This search concerns TaAlO4 (P-4m2): which pressure gives a lattice parameter a of 3.3922 Å, within 0.0010 Å? Each run is a MACE-MPA-0 calculation in MACE 0.3.16. Only the settings 0, 1.5, 3, 4.5 and 6 GPa are available, so the search is limited to these values.

First setting: 0 GPa. Result: 3.4043 Å. Our value is too high, and pressure usually shortens the lattice parameters. The search therefore moves to 1.5 GPa, where we get 3.3980 Å. A straight line through the last two runs reaches the target at about 2.9 GPa. The nearest available setting is 3 GPa, which gives 3.3919 Å. The result matches the target within the tolerance, so we stop here.